The question here is which pressure gives Ni3Pd (Cmmm) a lattice parameter b of 4.236 Å, within 0.006 Å. We calculate the lattice parameter b with PBE, using VASP. We can only run the calculations at 0, 4, 8 and 16 GPa.

The first run, at 8 GPa, gives 4.291 Å. So far the result is too high. We know that pressure usually shortens the lattice parameters. This points to 16 GPa, which yields 4.233 Å. Since the value is within the tolerance, the search ends.